The task is to find, among 12 crystals that contain tungsten, one with a density of states near the Fermi level of 0.272 states/eV per atom within 0.030 states/eV per atom. Candidates are calculated one after another using LDA (VWN) in FLEUR. Structural relaxation was done beforehand, with PBEsol. Each candidate is listed below together with its mean atomic mass, which is known in advance.

```
candidate  structure  mean atomic mass (u)
ZrWN            P3m1                    96
Ta2WC3         P-3m1                    97
WSiC2           P3m1                    59
TiWGe          P-62m                   101
VWC           Pmn2_1                    82
TaNbW4         F-43m                   168
TiAlW2        P4/mmm                   111
NaWO2           R-3m                    60
TiTaW2          P4mm                   149
NbWSi4          Cmmm                    65
TaWN2          P-6m2                    98
W4N3          I4/mmm                   111
```

To guide the choice, we rely on earlier results for crystals that contain tungsten: where the mean atomic mass is higher, the density of states near the Fermi level is mostly higher as well.

1. The first candidate is NaWO2, whose density of states near the Fermi level comes out at 0.219 states/eV per atom.
2. Too low. A higher mean atomic mass should help, so NbWSi4 is next, with a mean atomic mass of 65 u. It gives 0.258 states/eV per atom.

That matches the target of 0.272 states/eV per atom within the tolerance, and the search is complete after two runs.